Which of these 16 crystals of three elements reaches a formation energy of -1.103 eV/atom, to within 0.070 eV/atom? Candidates were calculated one by one, r2SCAN+rVV10 in the unnamed code. For guidance, the known mean atomic mass of every candidate is listed below.

```
candidate  structure  mean atomic mass (u)
AlGa2N3         Fmm2                  34.7
CdPbO3           R-3                  73.5
GeSnO3           R32                  47.9
Ta6VC7          Immm                  87.2
Zn2SeS          C2/m                  60.4
Lu2Cl3F3       P-6m2                  64.2
In4As3P         Amm2                  89.4
WMoTe4            Cm                 131.7
GeSnTe2         P4mm                 111.6
In2Ge2Te5      P-3m1                 112.5
In2FeF4       I4/mmm                  51.6
Ti3TaMn4        C2/m                  68.0
In2GeTe4         R3m                 116.1
RuTeSe        Pmn2_1                 102.5
Zr2CS2        I4/mmm                  51.7
K2CuCl4       P4/mmm                  40.5
```

In crystals of three elements, the mean atomic mass and formation energy have mostly moved together in earlier results: a higher mean atomic mass, a higher formation energy. That is used to pick the next candidate. The first run, for K2CuCl4, gives -1.654 eV/atom. Too low, so next a crystal with a higher mean atomic mass: Zn2SeS (60.4 u), which gives -0.637 eV/atom. A straight line through the last two results puts the target at a mean atomic mass of about 51.3 u. The closest remaining candidate is In2FeF4 (51.6 u), which gives -1.933 eV/atom. From a straight-line estimate the target should lie at a mean atomic mass of about 57.2 u. Next is Zr2CS2 (51.7 u), giving -1.080 eV/atom. This crystal meets the target within the tolerance. Total: four runs.